Using GPAW with r2SCAN+D3(BJ), we vary the thickness of a hydrogen-capped film with (001) faces for Ge (diamond) until its minimum direct gap comes to 2.56 eV, within 0.08 eV. Structures used here come from earlier relaxations with PBEsol. The setting can take the values 4.3, 8.5, 12.8 and 17.1 Å, and runs at intermediate settings are not possible.

A first run at 8.5 Å yields 1.61 eV. Too low, but a single run does not tell us the direction. At 12.8 Å the result is 1.27 eV. The last step went the wrong way, so the next run is at 4.3 Å, on the other side. It gives 2.60 eV. That meets the target of 2.56 eV within the tolerance. The search ends after three runs.